Computational search for a given band gap in crystals of space group R-3m

B1WC calculations in VASP 6.6.1 are used to identify, among 8 crystals of space group R-3m, a crystal whose band gap equals 2.12 eV within 0.07 eV. One candidate is calculated at a time. Prior to these calculations, all structures were relaxed with HSE06. For every candidate, the mean atomic mass is already available and is listed below.

\begin{tabular}{lr}
\hline
candidate & mean atomic mass (u) \\
\hline
CuInS2 & 60.6 \\
HgCN2 & 60.2 \\
CdCN2 & 38.1 \\
CuScO2 & 35.1 \\
YCuS2 & 54.1 \\
GaCuS2 & 49.3 \\
AlCuS2 & 38.7 \\
ScCuS2 & 43.2 \\
\hline
\end{tabular}

Earlier results for crystals of space group R-3m show that a higher mean atomic mass mostly goes with a smaller band gap, and this trend is used to guide the choice of candidates.

CdCN2 is calculated first and gives 3.56 eV.

As the result is too high, YCuS2 is calculated next, its mean atomic mass of 54.1 u being higher. It yields 2.99 eV.

Since this result is too high, a crystal with a higher mean atomic mass is selected next: CuInS2, with 60.6 u, which gives 2.07 eV.

This crystal is therefore the one sought, and the search was ended after three runs.